## Determination of the share of In replaced by Al at which SrIn2S4 (Cccm) attains a target lattice parameter a

The aim was to find the share of In replaced by Al at which the lattice parameter a of SrIn2S4 (Cccm) reached 5.9470 Å within 0.0300 Å. This was determined from PBE calculations in VASP. The grid of settings comprised 0, 25, 50, 75 and 100 % only.

The search began at 50 %, where the value was 6.3111 Å. A second run was needed to determine the direction, because the value was too high. At 75 % it gave 6.1290 Å.

From the last two points, a linear estimate put the target at roughly 100 %. The closest setting, 100 %, was used next and gave 5.9617 Å. This lay close enough to the target of 5.9470 Å, and the search stopped after three runs.